The question is which of 12 crystals that contain phosphorus has a Debye temperature of 319 K, within 8 K. To answer it, the Debye temperature is calculated with GFN1-xTB in tblite 0.8.0, one candidate after the other. Below, the volume per atom of each candidate is given as found in earlier calculations.

| candidate | structure | volume per atom (Å³) |
|---|---|---|
| AlGa3InAsP4 | Cm | 22.8 |
| AlGa3SbP3 | Pmm2 | 23.4 |
| AlGa3In2P6 | Cm | 21.1 |
| Al5GaAs3P3 | P3m1 | 21.7 |
| In2AsP | Pmm2 | 27.3 |
| In4P3N | P-43m | 24.2 |
| In5AsP4 | R3m | 26.9 |
| Al8GaInP10 | Pm | 22.1 |
| AlIn3P4 | P-4m2 | 25.1 |
| In6AsP5 | C222 | 26.8 |
| Al3BAs2P2 | Pmm2 | 19.1 |
| In8As5P3 | Pm | 27.5 |

Earlier results indicate that, for crystals that contain phosphorus, the Debye temperature is mostly lower where the volume per atom is larger. The choice of candidates follows this pattern.

The first candidate is In4P3N, and its Debye temperature comes out as 261 K.

Too low. A smaller volume per atom should help, so Al8GaInP10 (22.1 Å³) comes next and yields 409 K.

Next comes AlGa3SbP3, whose volume per atom of 23.4 Å³ is closest to the linear estimate of 23.4 Å³. Its result is 318 K.

This is the crystal that was sought, and no further candidates need to be checked.